## Target mean nearest-neighbour distance of Al2Ga3InP3N3 (P31m) and the corresponding biaxial strain in the (11-20) plane

For Al2Ga3InP3N3 (P31m), the biaxial strain in the (11-20) plane that brings the mean nearest-neighbour distance to 2.0814 Å within 0.0010 Å was sought through calculations with PBE in VASP. The settings available for the runs are limited to -1.5, 0, +1.5 and +3 %.

The search was begun at 0 %, where 2.0986 Å was obtained. Because stretching a crystal usually moves its atoms apart, a value that is too high indicates on which side the next setting should lie. Accordingly, -1.5 % was tried, with a result of 2.0812 Å. The target of 2.0814 Å was thus met within the tolerance, and no further runs were made.